## Which strain along a shortest lattice vector under uniaxial stress brings Ga4In2Se3S3 (single layer) to the wanted film height

You wanted to know at which strain along a shortest lattice vector under uniaxial stress Ga4In2Se3S3 (single layer) has a film height of 4.881 Å, to within 0.004 Å. I ran PBEsol in VASP at several settings to find out. For the setting itself, the options are limited to 0, +1.5, +3 and +6 %.

The run at 0 % came first, with 4.960 Å.
After the first result came back too high at an end of the range, the search could only go one way. +3 % was next in line and returned 4.920 Å.
The last two runs, joined by a straight line, point to roughly +5.9 %. I used +6 %, the closest available, and it gave 4.878 Å.
This lands close enough to the target of 4.881 Å, and the search ended after three runs.